Which of 10 crystals of three elements has a maximum zone-centre phonon frequency without LO shift of 461.80 cm⁻¹, within 10.00 cm⁻¹? The maximum zone-centre phonon frequency without LO shift is calculated for one candidate at a time with PET-OMat-S in UPET. For each candidate, the volume per atom has already been calculated. These values are as follows.

<table>
<tr><th>candidate</th><th>structure</th><th>volume per atom (Å³)</th></tr>
<tr><td>GePbCl4</td><td>R-3m</td><td>26.75</td></tr>
<tr><td>RbHgBr3</td><td>cubic perovskite</td><td>36.03</td></tr>
<tr><td>ZrSi5Ge6</td><td>P3m1</td><td>23.02</td></tr>
<tr><td>NiMoP2</td><td>P-3m1</td><td>13.54</td></tr>
<tr><td>In2GeTe</td><td>I-42d</td><td>34.19</td></tr>
<tr><td>Al3GaFe2</td><td>C2</td><td>12.96</td></tr>
<tr><td>HfTiSi4</td><td>F222</td><td>15.27</td></tr>
<tr><td>Fe3GeC2</td><td>P6_3/mmc</td><td>9.82</td></tr>
<tr><td>NaCo4Sb12</td><td>Im-3</td><td>22.69</td></tr>
<tr><td>TaNb4P5</td><td>P-6m2</td><td>16.15</td></tr>
</table>

Previous calculations on crystals of three elements show that a lower maximum zone-centre phonon frequency without LO shift is mostly found together with a larger volume per atom. The next candidate is chosen with this in mind.

The first result, for RbHgBr3, is 130.74 cm⁻¹. Since the value falls short of the target, the next candidate has a smaller volume per atom. This is HfTiSi4 (15.27 Å³), which yields 383.82 cm⁻¹. Being too low, the last result points to a smaller volume per atom. Fe3GeC2, with 9.82 Å³, is calculated next and gives 603.34 cm⁻¹. Drawing a straight line through the last two points gives a volume per atom of approximately 13.33 Å³. Among the candidates not yet calculated, NiMoP2 (13.54 Å³) is nearest, and it gives 367.18 cm⁻¹. A straight line through the last two results puts the target at a volume per atom of about 12.05 Å³. Of the remaining candidates, Al3GaFe2 comes closest (12.96 Å³), and it gives 462.40 cm⁻¹. This candidate satisfies the target within the tolerance, which completes the search after five runs.